# Mean nearest-neighbour distance among crystals of space group Pmm2 that contain palladium

Question: which of 13 crystals of space group Pmm2 that contain palladium has a mean nearest-neighbour distance of 2.5204 Å, within 0.0200 Å? The mean nearest-neighbour distance is calculated with PBE in GPAW, one candidate at a time.

Known beforehand: the mean atomic mass of every candidate.

| candidate | mean atomic mass (u) |
|---|---|
| Cu2AuPdSn4 | 113.17 |
| Au5PdSn2 | 166.09 |
| NiPdSiGe | 66.46 |
| Ag3Pd3Sn2 | 110.04 |
| ZrPd6Mo | 103.21 |
| CoNiCuPd | 71.90 |
| In5PdSn2 | 114.74 |
| Ti2PdPtSiGe | 82.99 |
| Zn3Al2Pd3 | 71.17 |
| FeCoPd2 | 81.90 |
| Co2NiPd | 70.74 |
| Ag5PdSn2 | 110.40 |
| Fe3Pd5 | 87.45 |

For crystals of space group Pmm2 that contain palladium, a higher mean atomic mass mostly goes with a larger mean nearest-neighbour distance. We use this to pick the next candidate.

The first candidate is Au5PdSn2. Its mean nearest-neighbour distance comes out at 2.9204 Å.

The result is above the target. So the next pick is Ag3Pd3Sn2, with a lower mean atomic mass of 110.04 u. It gives 2.8489 Å.

Since the result is too high, the next candidate has a lower mean atomic mass. This is NiPdSiGe, with 66.46 u. Its result: 2.3930 Å.

By a linear estimate the target lies at a mean atomic mass near 78.64 u. Among those left, FeCoPd2 is closest (81.90 u). Its result: 2.6303 Å.

Draw a straight line through the last two results. The target falls at a mean atomic mass of roughly 74.75 u. Next: CoNiCuPd, with 71.90 u. It gives 2.5155 Å.

This crystal matches the target 2.5204 Å. The search stops after five runs.